To identify a crystal with a minimum direct gap of 5.4 eV (tolerance 0.2 eV) among 15 crystals that contain chlorine, r2SCAN calculations were run in VASP for one candidate at a time. These calculations were performed on structures previously relaxed with PBEsol.

Known values of the mean atomic mass for all candidates were as follows.

```
candidate    structure  mean atomic mass (u)
Mg3NCl3          Pm-3m                 27.61
K2Na2Cl2O       I4/mmm                 30.15
Ag4BN2Cl        P4/mmm                 63.22
CuAgCl2           R-3m                 60.58
CaCl2         fluorite                 36.99
KClO3             Pnma                 24.51
FeAsCl          Pmn2_1                 55.41
Cs2SnPbCl6        P4/m                 80.44
AgCl          wurtzite                 71.66
LiClO3            Pnma                 18.08
Li2AgCl3          Immm                 38.02
Cs3LiIBrCl2     P4/mmm                 85.42
Ag5BiS4Cl2        Amm2                 78.96
Cs2GeSnCl6        P4/m                 66.99
K2BrClO6            Cm                 28.95
```

Among crystals that contain chlorine, earlier results showed that the minimum direct gap was mostly smaller where the mean atomic mass was higher, and candidates were chosen accordingly.

Starting with Cs2SnPbCl6, we obtained 1.7 eV. The value was below the target. A crystal with a lower mean atomic mass, Li2AgCl3 at 38.02 u, was calculated next and yielded 4.3 eV. From the last two results, a straight line indicated a mean atomic mass of about 20.07 u. Of the crystals not yet calculated, LiClO3 (18.08 u) was closest and gave 5.4 eV. This crystal met the requirement, and the search ended after three runs.